We look for the strain along [0001] under uniaxial stress that gives Na2TaNbO6 (R3) a minimum direct gap of 2.467 eV, within 0.005 eV. Each run is a PBE calculation in SIESTA 5.4.2. You can run the calculation at -0.75, 0, +0.75 and +1.5 %, but at no other setting.

Run 1 is at 0 %. We get 2.500 eV.

The result is above the target. To find the direction, we run at −0.75 %. This gives 2.464 eV. The result at −0.75 % is 2.464 eV. This is close enough to 2.467 eV, so we stop here.